Target: a work function of 3.17 eV, within 0.10 eV, among 12 films with (10-10) faces. Method: r2SCAN+rVV10 in the unnamed code, one candidate per run.

Before the search starts, the mean nearest-neighbour distance of the candidates is already available from earlier calculations. The values are collected here.

| candidate | crystal structure | film | mean nearest-neighbour distance (Å) |
|---|---|---|---|
| CoRe3(10-10) | P6_3/mmc | 4.6 Å | 2.535 |
| AlCu3Sn2(10-10) | – | 11 Å, Al at the surface | 2.516 |
| SiGe2Pb3C6(10-10) | P31m | 10.4 Å | 1.982 |
| CuSn(10-10) | – | 11 Å, Sn at the surface | 2.556 |
| Cu3Sn2Bi(10-10) | – | 11 Å, Bi at the surface | 2.560 |
| CoS(10-10) | NiAs type | 5.7 Å | 2.234 |
| Ba4CdHgSn2(10-10) | R-3m | 5.2 Å | 3.348 |
| Y(10-10) | hcp | 9.3 Å | 3.469 |
| Ca3Ag3SbAs2(10-10) | P-62m | 12.5 Å | 2.785 |
| NbN(10-10) | NiAs type | 12.9 Å | 2.175 |
| Ti3Al2Mo(10-10) | P-3m1 | 11.6 Å | 2.668 |
| Cu3Ge(10-10) | P6_3/mmc | 13.6 Å | 2.527 |

In earlier results for films with (10-10) faces, those with a larger mean nearest-neighbour distance mostly had a smaller work function. This trend is used to decide which candidate to try next. Starting with CoRe3(10-10), the calculated work function is 4.81 eV. The value is too high. We move to a larger mean nearest-neighbour distance and take Ba4CdHgSn2(10-10) (3.348 Å), which gives 2.31 eV. Because the last result falls short of the target, Ca3Ag3SbAs2(10-10) is taken next for its smaller mean nearest-neighbour distance of 2.785 Å. Its result is 2.33 eV. Since the value is too low, the next crystal should have a smaller mean nearest-neighbour distance. The choice is Cu3Sn2Bi(10-10), at 2.560 Å, and it yields 4.31 eV. Joining the last two results by a straight line gives a mean nearest-neighbour distance of roughly 2.690 Å for the target. The nearest candidate left is Ti3Al2Mo(10-10) (2.668 Å), and it gives 4.05 eV. The search ends here without a match. From the results so far and the rule that guided the search, the wanted crystal should have a mean nearest-neighbour distance between 2.668 Å and 2.785 Å, but none of the untried candidates falls in that range. The closest result was that of Ca3Ag3SbAs2(10-10), with 2.33 eV.